Which of 10 crystals of space group R-3 that contain oxygen reaches a minimum direct gap of 4.97 eV, to within 0.20 eV? Candidates are calculated in turn with rSCAN in VASP 6.6.1.

The following table collects the mean nearest-neighbour distance of each candidate from earlier calculations.

```
candidate  mean nearest-neighbour distance (Å)
MgAg2C2O6                                 1.56
Sc2SnPbO6                                 2.09
Y2ScAlO6                                  1.98
CaSnB2O6                                  1.54
SnPbBi2O6                                 2.17
Li2MgC2O6                                 1.48
Ti2SnPbO6                                 2.00
La2SnPbO6                                 2.18
CdSnO3                                    2.09
Al2O3                                     1.84
```

For crystals of space group R-3 that contain oxygen, earlier results link a larger mean nearest-neighbour distance with a smaller minimum direct gap in most cases, which indicates where to look next. The search opens with La2SnPbO6, at 3.17 eV. Since the result falls short of the target, the next choice is Y2ScAlO6, whose mean nearest-neighbour distance of 1.98 Å is smaller. It yields 4.98 eV. This is the crystal sought, and the search ends.